Finding the strain along [110] under uniaxial stress that gives AlInCu2Te4 (I-4) a chosen density

We seek the strain along [110] under uniaxial stress at which AlInCu2Te4 (I-4) has a density of 5.759 g/cm³, to within 0.005 g/cm³, and we use PET-OMAD-S in UPET to find it. We can run the calculation only at -2.4, -1.2, 0, +1.2 and +2.4 %.

A first calculation at +2.4 % returns 5.661 g/cm³.

The value so far is too low. Since stretching a crystal usually lowers its density, the next run moves to 0 %, which gives 5.708 g/cm³.

A linear estimate from the last two runs places the target near -2.6 %. We run at -2.4 %, the closest available setting, and obtain 5.762 g/cm³.

The value falls within the tolerance, which concludes the search.